For AgBr (rock salt), runs with GFN1-xTB in tblite were used to locate the pressure that gives a volume per atom of 24.29 Å³ ± 0.10 Å³. Calculations are available only at the following settings: 0, 1.5, 3 and 6 GPa.

A first calculation at 0 GPa gives 25.13 Å³.

As pressure lowers the volume per atom, and the value obtained so far was too high, the search continued with 3 GPa. The result was 23.94 Å³.

On a straight line through the last two results, the target lies at approximately 2.1 GPa. At 1.5 GPa, the closest available setting, the value is 24.49 Å³.

No setting meets the tolerance. The target of 24.29 Å³ lies between the results for the neighbouring settings 1.5 GPa and 3 GPa, but neither is close enough. The closer of the two is 1.5 GPa, with 24.49 Å³. A straight line between the two results reaches the target at about 2.0 GPa.